Steering MnB2 (P6/mmm) towards a target density through the share of Mn replaced by Ti

Calculations with PBE, run in the unnamed plane-wave code, are used to find the share of Mn replaced by Ti that brings the density of MnB2 (P6/mmm) to 4.8 g/cm³, allowing 0.1 g/cm³ either way. Only certain settings are open to the calculations here, namely 0, 33.3, 66.7 and 100 %.

We begin at 100 %, which yields 4.5 g/cm³. The search began at an extreme setting, and the result came out too low. That leaves settings on one side only. Trying 33.3 % next gives 5.2 g/cm³. On a straight line through the last two points, the target falls at about 71 %. The closest setting we can use is 66.7 %, and it yields 4.8 g/cm³. That lies within the tolerance, and no further runs are needed.